Calculations with SIESTA 5.4.2 at the optB88-vdW level were carried out candidate by candidate to find which of 12 crystals that contain barium has a band gap of 1.676 eV within 0.100 eV. For each candidate, the table below gives the formation energy obtained in earlier calculations.

| candidate | structure | formation energy (eV/atom) |
|---|---|---|
| BaCaRu2O6 | I-42m | -2.15 |
| BaNaZrNbO6 | F-43m | -3.25 |
| BaAlSi | P-6m2 | -0.54 |
| Ba2TiSnO6 | Fm-3m | -3.01 |
| Ba3Ti2SnO9 | P4/mmm | -3.21 |
| BaSrZr2O6 | Fm-3m | -3.72 |
| BaSnO3 | cubic perovskite | -2.56 |
| Ba2TaIrO6 | P4/mmm | -2.75 |
| Ba2HfPbO6 | I4/m | -2.87 |
| BaSrLaRuO6 | R3 | -2.77 |
| BaFe2As2 | I4/mmm | -0.55 |
| Ba2ZrPbO6 | I4/m | -2.85 |

The choice among the candidates is guided by earlier results for crystals that contain barium, in which a higher formation energy mostly came with a smaller band gap.

For the first candidate, BaSnO3, the calculation gives 0.000 eV.

With the result below the target, we turned to BaSrZr2O6, whose formation energy of -3.72 eV/atom is lower, and found 3.170 eV.

On a linear estimate, the target should be met at a formation energy near -3.17 eV/atom. Ba3Ti2SnO9, with a formation energy of -3.21 eV/atom, is the nearest of the remaining crystals and gives 1.732 eV.

Ba3Ti2SnO9 reaches 1.732 eV and thus meets the target, after a total of three runs.